The refractive index of crystals that contain fluorine and how to select by it

We want to find, among 16 crystals that contain fluorine, a crystal with a refractive index of 1.845, allowing 0.010 either way. The refractive index is calculated one candidate after another with PBE in Quantum ESPRESSO. From earlier calculations we have the band gap for each candidate. These values are shown below.

| candidate | band gap (eV) |
|---|---|
| KSrCO3F (P-6m2) | 4.13 |
| Na4Br3F (Pm-3m) | 4.15 |
| PH4F (P6_3mc) | 5.41 |
| Ca3MgF8 (Immm) | 6.64 |
| RbScF4 (P4/mbm) | 6.11 |
| CaCdF4 (P4/mmm) | 4.04 |
| NaAsF6 (R-3) | 4.85 |
| RbZnF3 (cubic perovskite) | 3.69 |
| LiPF6 (R-3) | 7.62 |
| Mg3PbF8 (Pm-3m) | 4.19 |
| Cs2GaAgF6 (Fm-3m) | 2.67 |
| CsMgF3 (cubic perovskite) | 6.71 |
| Cs2HfF6 (P-3m1) | 7.24 |
| LiAgF2 (P6_3/mmc) | 1.66 |
| CaLiAlF6 (P-31c) | 7.66 |
| LiF (rock salt) | 8.91 |

Earlier results for crystals that contain fluorine show that band gap and refractive index mostly move in opposite directions, so that a larger band gap tends to go with a smaller value of refractive index. We use this to guide the choice among the candidates.

The search opens with CaLiAlF6, whose refractive index is 1.426. We are below the target and therefore move to a smaller band gap. For LiAgF2, at 1.66 eV, we find 1.842. The result meets the condition, so this is the crystal sought, found after two runs.